This section looks for the strain along [001] under uniaxial stress at which MgSe2O5 (C2/c) has a volume per atom of 13.32 Å³. A deviation of 0.02 Å³ is allowed. The calculations use PBEsol in VASP 6.6.1. The calculations can only be done at -2.4, -1.2, 0, +1.2 and +2.4 %.

I started at 0 %. This gives 13.23 Å³. So far the result is too low. Since stretching a crystal usually gives it more volume, the next setting should be +2.4 %. The run with +2.4 % gives 13.42 Å³.

The last two runs define a straight line. This line reaches the target at roughly +1.1 %. The run at the nearest setting, +1.2 %, gives 13.33 Å³. This is within the tolerance. The search is complete.

All runs are collected in the following table. They appear in the order in which they were done.

| strain (%) | volume per atom (Å³) |
|---|---|
| 0 | 13.23 |
| 2.4 | 13.42 |
| 1.2 | 13.33 |